We look for the share of Fe replaced by Mo at which the density of Fe3Ni2 (C2/m) equals 9.2 g/cm³, allowing a tolerance of 0.1 g/cm³. The answer comes from calculations with PET-OMat-S in UPET 0.3.1. The data set covers the settings 0, 33.3, 66.7 and 100 % and no others.

At 66.7 %, the starting point, the result is 9.5 g/cm³. The value is above the target. One run alone does not show the direction, so we try 33.3 % next and obtain 9.0 g/cm³. Here the target falls in a gap. The results for the neighbouring settings 33.3 % and 66.7 % lie on either side of 9.2 g/cm³, and neither is within the tolerance. The nearest is 33.3 %, which gives 9.0 g/cm³. A linear estimate between the two places the target at roughly 47 %.